The question addressed here is at which pressure the density of ZrTiTa2Si2 (Amm2) comes to 9.672 g/cm³, allowing a deviation of 0.030 g/cm³. Calculations with LDA, run in VASP, are used to answer it. Calculations in this data set can be run only at 0, 3, 6, 9 and 12 GPa, and no intermediate settings are available.

The search begins at 0 GPa, where the result is 9.514 g/cm³. The value so far was too low, and since pressure raises the density, the search moved to 3 GPa, which gave 9.685 g/cm³.

As this lies within the tolerance of the target, the search ended at this point. If the runs are interpolated, exactly 9.672 g/cm³ is expected at about 2.77 GPa.